The band gap of AlN (zinc blende) as a function of thickness of a film with (110) faces

At which thickness of a film with (110) faces does the band gap of AlN (zinc blende) reach 2.3 eV, within 0.1 eV? This is answered here by calculations with PBE in VASP. For reference, the available settings are 4.7, 7.8, 10.9 and 14 Å, and no others.

We begin at 4.7 Å, which gives 1.6 eV.

Since the first run already used the outermost setting and fell short, only one side of the range is left to try. With 10.9 Å, the value comes out at 2.5 eV.

Since the runs at 4.7 Å and 10.9 Å bracket the target, we try 7.8 Å, which lies between them. The result is 2.3 eV.

This lies within the tolerance, so the search ends after three runs.